The task here is to pick out, from 14 crystals of space group P6_3/mmc, one with a density of 6.85 g/cm³ to within 0.30 g/cm³. The density is calculated one crystal after another, using LDA in VASP.

For reference, the mean atomic mass of each candidate, known beforehand:

| candidate | mean atomic mass (u) |
|---|---|
| Zr2SN2 | 48.5 |
| Al | 27.0 |
| Ti2GaN | 44.9 |
| Rb2Te | 99.5 |
| OsB2 | 70.6 |
| NbMoN2 | 54.2 |
| Mg3Ir | 66.3 |
| SiS2 | 30.7 |
| NiMoP2 | 54.1 |
| NaIn2 | 84.2 |
| GaCuO2 | 41.3 |
| LuAuO2 | 101.0 |
| TiC | 29.9 |
| Si | 28.1 |

Past results on crystals of space group P6_3/mmc point one way. A higher mean atomic mass usually comes with a higher density, and that helps decide what to try. Starting with SiS2, the calculated density is 2.99 g/cm³. That's too low, so next is a crystal with a higher mean atomic mass: Mg3Ir, at 66.3 u. It gives 6.64 g/cm³. That is the one. Finished after two runs.